Target: a density of 20.005 g/cm³ for Au (fcc), give or take 0.030 g/cm³. The setting to find is the pressure. Calculations are done with LDA in Quantum ESPRESSO 7.5. The available settings are 0, 2.5, 5 and 7.5 GPa. There are no runs at any other setting.

The first calculation, at 0 GPa, yields 19.755 g/cm³.

We know that pressure raises the density. With the current value too low, that points to 2.5 GPa, and the run there gives 20.010 g/cm³.

Inside the tolerance. The search finishes after two runs.

Exactly 20.005 g/cm³ lies at about 2.45 GPa, interpolated between runs.